The phonon-limited electron mobility at 300 K normal to the strained plane of YAlN2 (P3m1) was to be brought to 229 cm²/(V s), within 4 cm²/(V s), by choice of the biaxial strain in the (0001) plane. The runs used PBEsol in Quantum ESPRESSO 7.5. For the mobility, the bands were fitted to HSE06 in VASP, and the electron–phonon couplings come from a GGA in Quantum ESPRESSO. Runs were possible only at the following settings: -2, -1, 0, +1 and +2 %.

A first run at 0 % gave 274 cm²/(V s).

Too high so far. One run alone could not show the direction, and a second was made at -1 %, with 296 cm²/(V s).

A straight line through the last two runs reached the target at about +2.0 %. The nearest setting available, +2 %, gave 231 cm²/(V s).

The result fell within the tolerance, and no further runs were needed.